Matching a target longitudinal speed of sound within crystals of space group P4/mmm that contain chlorine

Which of these 10 crystals of space group P4/mmm that contain chlorine has a longitudinal speed of sound of 2.55 km/s, within 0.05 km/s? I calculate the longitudinal speed of sound one candidate at a time, with PET-OMAD-S in UPET 0.3.1. The table gives the known mean atomic mass of every candidate.

```json
[
  {"candidate": "CsPbBrCl2", "mean atomic mass (u)": 98.18},
  {"candidate": "Cs4SnPbCl12", "mean atomic mass (u)": 71.28},
  {"candidate": "K2HCl", "mean atomic mass (u)": 28.66},
  {"candidate": "Cs2GaTlCl6", "mean atomic mass (u)": 75.26},
  {"candidate": "K2BrCl", "mean atomic mass (u)": 48.39},
  {"candidate": "Cs2AuPCl6", "mean atomic mass (u)": 70.65},
  {"candidate": "CsPbICl2", "mean atomic mass (u)": 107.58},
  {"candidate": "Cs2InTlCl6", "mean atomic mass (u)": 79.77},
  {"candidate": "LuBi2ClO4", "mean atomic mass (u)": 86.55},
  {"candidate": "K2ICl", "mean atomic mass (u)": 60.14}
]
```

Earlier results for crystals of space group P4/mmm that contain chlorine show that those with a higher mean atomic mass mostly have a lower longitudinal speed of sound. I use this to choose candidates. Starting with CsPbBrCl2: 2.68 km/s. Too high. Moving to a higher mean atomic mass, the next choice is CsPbICl2 (107.58 u), which yields 2.55 km/s. This crystal fits, which ends the search.